We want the volume per atom of Cs2AgSbCl6 (Fm-3m) to come to 28.7 Å³, within 0.1 Å³, by changing the biaxial strain in the (110) plane. Calculations with PET-OMAD-S+D3(BJ) in UPET show when it does. The choice is limited to -1, 0, +1 and +2 %, the only settings at which runs can be made.

The search begins at 0 %, which gives 28.4 Å³. The value is too low. Since stretching a crystal usually gives it more volume, the next setting to try is +2 %, which gives 29.0 Å³. A linear estimate from the last two runs points to about +1.0 %, so we run at +1 %, the closest setting, and get 28.7 Å³. That is close enough to 28.7 Å³, so we stop.